Sought: the strain along [1-100] under uniaxial stress that gives BP (P6_3/mmc) a volume per atom of 15.77 Å³, within 0.02 Å³. All runs were made with vdW-DF-cx in SIESTA 5.4.2. No settings other than -1, -0.5, 0, +0.5 and +1 % were considered in the calculations.

The first run, at 0 %, gives 15.72 Å³.

The next run used +1 %, which gave 15.86 Å³. This setting was chosen on the side indicated by physics, since stretching a crystal usually gives it more volume and the preceding value was too low.

By a linear estimate from the last two runs, the target lies at about +0.36 %. The run is made at the nearest available setting, +0.5 %, and gives 15.80 Å³.

The closest result, 15.80 Å³, was obtained with +0.5 %, but it lies outside the tolerance, as does the result for the other neighbouring setting. Of the two settings, 0 % and +0.5 %, neither reaches 15.77 Å³, which lies between their results. Linear interpolation gives about +0.31 %.